Finding the share of N replaced by C that gives Ta2N (P-31m) the wanted mean nearest-neighbour distance

At which share of N replaced by C does the mean nearest-neighbour distance of Ta2N (P-31m) reach 2.1371 Å, within 0.0010 Å? I ran PBEsol calculations in the unnamed code to find out. For this check, the available settings are 0, 33.3, 66.7 and 100 %, so the answer has to come from one of those.

Starting point 100 %, result 2.1670 Å. The value from the first run is too high, and that run used the end setting of the range. So the only settings worth trying are on the opposite side. With 33.3 % the result is 2.1498 Å.

Right direction, not far enough yet. Going on to 0 % gives 2.1371 Å. With 2.1371 Å at 0 %, the target is met. The search took three runs in all.

Below is the full list of runs, in the order I made them.

```
share replaced (%)	mean nearest-neighbour distance (Å)
100	2.1670
33.3	2.1498
0	2.1371
```